Tuning the density of TiN (rock salt) by adjusting the biaxial strain in the (110) plane

For TiN (rock salt), the aim is a density of 5.532 g/cm³ within 0.010 g/cm³. The biaxial strain in the (110) plane is varied, and each setting is calculated with PET-MAD-S 1.6 in UPET. Only the settings -2, -1, 0, +1 and +2 % were available for the runs.

The first run, at 0 %, gives 5.385 g/cm³.

With the value too low, the choice of the next setting follows from the fact that stretching a crystal usually lowers its density. Accordingly, −1 % is tried next, and it yields 5.455 g/cm³.

From a straight line through the latest two values, the target falls at roughly −2.1 %. Running the nearest setting, −2 %, gives 5.526 g/cm³.

This is within the tolerance, and the search ends with three runs in total.